Using SevenNet-l3i5 in SevenNet 0.13.0, we look for the pressure that brings the lattice parameter a of AlFeBi2O6 (P4/mmm) to 3.8245 Å, within 0.0020 Å. Any answer must be taken from the settings that can actually be run, which are 0, 1.5, 3, 4.5 and 6 GPa.

The first run, at 0 GPa, gives 3.8559 Å. The value so far is too high. Since pressure usually shortens the lattice parameters, the next run moves to 3 GPa, which gives 3.8337 Å. A linear estimate from the last two runs gives about 4.2 GPa. The nearest setting we can use is 4.5 GPa, and it yields 3.8239 Å. That is close enough to the target of 3.8245 Å, and the search stops after three runs.